Among 16 crystals that contain chromium, a crystal is sought whose band gap is 3.040 eV ± 0.100 eV. Candidates are calculated one by one with HSE03 in VASP. All calculations use structures previously relaxed with PBEsol. The mean atomic mass of each candidate, known beforehand, is given in the table.

| candidate | mean atomic mass (u) |
|---|---|
| LiCrTe2 (P-3m1) | 78.53 |
| Hf4Cr3N7 (C2/m) | 69.14 |
| Mg2CrSeO8 (Amm2) | 25.63 |
| Zr4Cr3N7 (C2/m) | 44.21 |
| Mg2CrSO8 (Amm2) | 21.72 |
| TaNbCr2O8 (Imm2) | 42.15 |
| Ti4Cr3N7 (C2/m) | 31.82 |
| Cr2WSi6 (C222) | 50.70 |
| HfCrAgS4 (P2/m) | 66.66 |
| LiCrO2 (R-3m) | 22.73 |
| NbCrO4 (I4_1md) | 34.82 |
| CrAuTe2 (P-3m1) | 126.04 |
| Cr2CdSe4 (spinel) | 76.04 |
| Ta2Nb2CrN5 (P-6m2) | 66.97 |
| Cr2CdS4 (spinel) | 49.23 |
| CrCuTe2 (P-3m1) | 92.69 |

In earlier results for crystals that contain chromium, the band gap mostly falls as the mean atomic mass rises: a higher mean atomic mass goes with a smaller band gap. The candidates are chosen accordingly.

Run 1: CrCuTe2, 0.000 eV. The value is below the target, which calls for a lower mean atomic mass. NbCrO4, at 34.82 u, gives 2.979 eV. This is the crystal sought. The search is complete after two runs.